The goal is to find the biaxial strain in the (001) plane that brings the minimum direct gap of Zr3TiO8 (I-42m) to 3.35 eV, with a tolerance of 0.01 eV. Each run is a PBE calculation in the unnamed plane-wave code. The settings you can choose from are -1.5, -0.75, 0, +0.75 and +1.5 %, and nothing in between can be run.

We start at 0 % and get 3.48 eV.

The result is too high, but a single run cannot tell us which way to move. A second run at +0.75 % gives 3.42 eV.

A straight line through the last two runs reaches the target at about +1.62 %. The nearest available setting is +1.5 %, which gives 3.35 eV.

The result is within the tolerance, and the search is finished after three runs.

The table gives the complete set of runs described above, from first to last.

| strain (%) | minimum direct gap (eV) |
|---|---|
| 0 | 3.48 |
| 0.75 | 3.42 |
| 1.5 | 3.35 |